We ask at which biaxial strain in the (001) plane the volume per atom of TaN (I4_1md) reaches 10.62 Å³, within 0.02 Å³, and answer this with calculations using SevenNet-0+D3(BJ) in SevenNet 0.13.0. We restrict the runs to -2, -1, 0, +1 and +2 %, and no intermediate settings are computed.

We begin at 0 % and obtain 10.75 Å³. The current result is too high, and stretching a crystal usually gives it more volume. The next run therefore uses −2 % and yields 10.53 Å³. A linear estimate places the target at about −1.2 %. Taking the nearest available setting, −1 %, we obtain 10.63 Å³. This meets the target of 10.62 Å³ within the tolerance, so no further runs are needed.